**Selecting from crystals that contain arsenic by maximum zone-centre phonon frequency without LO shift**

We have 15 crystals that contain arsenic and want one with a maximum zone-centre phonon frequency without LO shift of 1127.2 cm⁻¹, allowing 20.0 cm⁻¹. Calculations with SevenNet-l3i5 in SevenNet 0.13.0 are made for one candidate at a time.

We start from values of mean nearest-neighbour distance that were already calculated for every candidate:

| candidate | mean nearest-neighbour distance (Å) |
|---|---|
| TaNbAsP (Cm) | 2.5749 |
| AlGa6As4P3 (R3m) | 2.4228 |
| Al4SbAs3 (Amm2) | 2.5238 |
| Sc2TlAs2P (P-6m2) | 2.5498 |
| KNa2AsO4 (I-42m) | 2.0161 |
| MgBePb2As4 (I-4) | 2.4429 |
| LaAs (rock salt) | 3.0940 |
| Al6As5P (P3m1) | 2.4510 |
| YSc3AlInAs6 (Pmm2) | 2.7439 |
| AlGa2As3 (P3m1) | 2.4859 |
| ZrAgSiAs (P4/nmm) | 2.7423 |
| Ga4Sb3As (Amm2) | 2.5801 |
| B3AsPN (P3m1) | 1.7785 |
| TaAsO (C2/m) | 2.1216 |
| Mn2Cu2BiAs (P4mm) | 2.6780 |

We let earlier results for crystals that contain arsenic guide the choice. In those, a larger mean nearest-neighbour distance mostly came with a lower maximum zone-centre phonon frequency without LO shift.

1. First we calculate Al6As5P and find 413.6 cm⁻¹.
2. The value lies below the target. Moving to a smaller mean nearest-neighbour distance, we calculate B3AsPN, whose mean nearest-neighbour distance is 1.7785 Å, and get 1119.2 cm⁻¹.

This is our crystal: B3AsPN gives 1119.2 cm⁻¹, which meets the target of 1127.2 cm⁻¹. The search took two runs.